For Ge2N2O (Cmc2_1), we searched for the share of Ge replaced by Si yielding a volume per atom of 13.385 Å³ within 0.090 Å³, with each run calculated at the MACE-MPA-0+D3(BJ) level in MACE 0.3.16. Runs can be carried out only at 0, 25, 50, 75 and 100 %, with no intermediate settings.

We began at 0 %, which yields 13.776 Å³.

With the first run placed at one end of the range of settings and its result too high, all remaining candidates lie on a single side. Among them, 50 % comes next, and it gives 12.867 Å³.

The linear estimate based on the last two runs is about 22 %, and the closest setting that can be used, 25 %, gives 13.368 Å³.

The value is within the tolerance, which ends the search.